The density of Si7Sn5 (P3m1) as a function of biaxial strain in the (10-10) plane

This exercise finds the biaxial strain in the (10-10) plane giving Si7Sn5 (P3m1) a density of 4.13 g/cm³, within 0.01 g/cm³. All runs are GFN1-xTB calculations in tblite. The choice of settings is limited to -1.6, -0.8, 0, +0.8 and +1.6 %.

The search begins at 0 %, with a result of 4.19 g/cm³.

The value so far is too high. Since stretching a crystal usually lowers its density, the next run uses +0.8 %. It gives 4.15 g/cm³.

Still on the same side of the target, we go on to +1.6 %. This gives 4.12 g/cm³.

The value is close enough to the target, so the search ends after three runs.

The exact value 4.13 g/cm³ would lie at about +1.333 %, interpolating between the runs.